The task is to identify which of 13 crystals that contain sulfur reaches a maximum zone-centre phonon frequency without LO shift of 289 cm⁻¹ within 6 cm⁻¹. Calculations with rev-vdW-DF2 in VASP 6.6.1 treat one candidate at a time. The mean nearest-neighbour distance of the candidates, as obtained in earlier calculations, is summarised in the following table.

| candidate | mean nearest-neighbour distance (Å) |
|---|---|
| ZrSeS (P3m1) | 2.608 |
| Sn2H2S (C2/m) | 2.107 |
| W3TeSe2S3 (Cm) | 2.485 |
| GaS (R-3m) | 2.351 |
| TiS2 (CdI2 type) | 2.420 |
| GeSnSeS (P2_1/m) | 2.561 |
| SnS (P6_3mc) | 2.705 |
| Ge4TeSe2S (Pm) | 2.559 |
| WMoTeS3 (Pm) | 2.460 |
| NbPtSe2S2 (P3m1) | 2.490 |
| SnS2 (P6_3/mmc) | 2.639 |
| MgPb2S3 (P-3m1) | 2.813 |
| BeSnS2 (P4mm) | 2.385 |

Within crystals that contain sulfur, earlier results link a larger mean nearest-neighbour distance to a smaller value of maximum zone-centre phonon frequency without LO shift in most cases. The candidates are chosen accordingly.

The first candidate is GeSnSeS, with a maximum zone-centre phonon frequency without LO shift of 268 cm⁻¹. This result is too low, so the next candidate has a smaller mean nearest-neighbour distance: Ge4TeSe2S, with 2.559 Å. It gives 285 cm⁻¹. This is the crystal that was looked for, and the search ends.